### The maximum zone-centre phonon frequency without LO shift of crystals that contain silicon: looking for a target value

The question in this section is which of 10 crystals that contain silicon has a maximum zone-centre phonon frequency without LO shift of 319 cm⁻¹, to within 5 cm⁻¹. The maximum zone-centre phonon frequency without LO shift was calculated one candidate at a time with revPBE in VASP. The mean atomic mass was already available for all the candidates and is listed below.

```
candidate  structure  mean atomic mass (u)
SiGe7           Amm2                  67.1
SiGe           P-3m1                  50.4
Si7Ge          P-4m2                  33.7
Si5Ge           Imm2                  35.5
Si3Ge           P3m1                  39.2
Pt2Si         I4/mmm                 139.4
Si2Ge3Sn       I-4m2                  65.5
WSi2          P6_222                  80.0
Si2Ge           P3m1                  42.9
SiC         wurtzite                  20.0
```

Previous results indicate that, for crystals that contain silicon, those with a higher mean atomic mass tend to have a lower maximum zone-centre phonon frequency without LO shift. I used this to select the candidates. For the first candidate, SiGe, the maximum zone-centre phonon frequency without LO shift is 460 cm⁻¹. As this is too high, a crystal with a higher mean atomic mass was needed, and WSi2, at 80.0 u, gives 409 cm⁻¹. Based on a straight line through the last two results, the mean atomic mass needed is about 132.2 u. The closest remaining candidate is Pt2Si (139.4 u), giving 316 cm⁻¹. The result is within the tolerance of the target, which means this is the crystal being looked for. The search took three runs.